## Tuning the minimum direct gap of Al2O3 (R-3c) through the biaxial strain in the (0001) plane

Which biaxial strain in the (0001) plane gives Al2O3 (R-3c) a minimum direct gap of 5.800 eV? A result within 0.050 eV counts as a hit. Runs are made with PBEsol in FLEUR. The atomic positions and cells had already been relaxed with PBE. The runs are limited to -2, -1, 0, +1 and +2 %.

The first setting tried is -2 %. It yields 6.191 eV. The first run was made at an extreme setting. Its result was too high. That leaves only the settings on one side. The next choice is -1 %, which gives 6.032 eV.

By a straight line through the last two points, the target lies at about +0.5 %. We run at 0 %, the nearest setting. This gives 5.829 eV. The result agrees with 5.800 eV within the tolerance. The search ends after three runs.